The biaxial strain in the (100) plane is varied for SiGe7 (Pmm2). The aim is a strain normal to the plane of -0.604 %, with a tolerance of 0.100 %. VASP 6.6.1 computes each run with PBE. We can run the calculation at -3, -1.5, +1.5 and +3 %, and at no other setting.

A run at -1.5 % comes first. It returns 0.623 %. The value so far is too high. We know that a crystal that is stretched in a plane usually gets thinner across it. The next setting is therefore +3 %. It gives -1.321 %. A straight line through the last two runs reaches the target at about +1.3 %. The nearest available setting is +1.5 %. It gives -0.659 %. The target of -0.604 % is met within the tolerance. The search stops here.